Calculations with PBEsol in Quantum ESPRESSO 7.5, made one candidate at a time, are used to find which of 10 films with (010) faces reaches a net spin moment per atom of 0.18 μB, within 0.04 μB.

The density of states near the Fermi level of every candidate is known from earlier calculations and is listed here.

| candidate | crystal structure | film | DOS within 0.2 eV of the Fermi level (states/eV per atom) |
|---|---|---|---|
| HfVO4(010) | Cmmm | 6.6 Å | 0.3 |
| CoNiCu(010) | Imm2 | 8.8 Å | 1.2 |
| Zr2VN3(010) | Immm | 4.5 Å | 0.5 |
| MnMo(010) | Cmmm | 12.7 Å | 1.1 |
| CoNiPt(010) | Imm2 | 3.6 Å | 1.5 |
| Mn3AuPd2(010) | Cmmm | 12.0 Å | 0.6 |
| NbVO4(010) | Pmma | 7.8 Å | 0.5 |
| Ti2Ru2SeO7(010) | – | 13 Å, Se at the surface | 0.6 |
| Ti3CrCN3(010) | Cm | 4.5 Å | 0.5 |
| FeSiGe(010) | Ima2 | 11.4 Å | 0.5 |

Looking at earlier results for films with (010) faces, a higher density of states near the Fermi level generally comes with a larger net spin moment per atom. This trend, limited to films with (010) faces, shapes the search.

For NbVO4(010), the first crystal calculated, the net spin moment per atom is 0.33 μB.

Too high, so we turn to a lower density of states near the Fermi level, choosing HfVO4(010) (0.3 states/eV per atom), which gives 0.17 μB.

This is the crystal being sought, so the search ends here.